We set out to find which biaxial strain in the (110) plane gives GaN (zinc blende) a density of 6.01 g/cm³, within 0.02 g/cm³, by calculating with Tersoff in LAMMPS. Any answer has to come from a short list, since runs are available at -2.4, -1.2, 0, +1.2 and +2.4 % and nowhere in between.

Starting at +2.4 %, we obtain 5.93 g/cm³. At this point the value is too low. It is well established that stretching a crystal usually lowers its density, so 0 % is the sensible next step. It gives 6.11 g/cm³. Drawing a straight line through the two most recent results puts the target near +1.3 %. We run at +1.2 %, the closest setting on offer, and get 6.02 g/cm³. The search is over: the run at +1.2 % gives 6.02 g/cm³, which meets the target of 6.01 g/cm³. It took three runs.